For BAs (zinc blende), the biaxial strain in the (111) plane is to be found at which the strain normal to the plane equals 0.563 % within 0.050 %. Runs are made with r2SCAN in VASP 6.6.1. Only the settings -2.4, -1.2, +1.2 and +2.4 % can be used for runs.

A first calculation is made at -1.2 %, with the result 0.262 %. So far the value is too low. It is known that a crystal that is stretched in a plane usually gets thinner across it, and the search is therefore moved to -2.4 %, where 0.537 % results. The target of 0.563 % is thus reached at -2.4 %, with 0.537 %.